This search finds the strain along [001] under uniaxial stress for which Si2GeSn3N8 (Pm) reaches a band gap of 1.123 eV, with a tolerance of 0.010 eV. Runs use PBE in GPAW. Runs are possible only at -2, -1, 0, +1 and +2 %.

The search begins at 0 %, with a result of 1.043 eV. Below target, direction unknown. Next run at +1 %: 0.986 eV. A straight-line estimate gives about -1.4 %. The nearest setting, -1 %, yields 1.087 eV. A linear estimate from the last two runs puts the target at about -1.7 %. The run at -2 %, the closest setting, gives 1.121 eV. The result lies within the tolerance, and no further runs are needed.

The following table summarizes each run in the sequence in which it was carried out.

```
strain (%)	band gap (eV)
0	1.043
1	0.986
-1	1.087
-2	1.121
```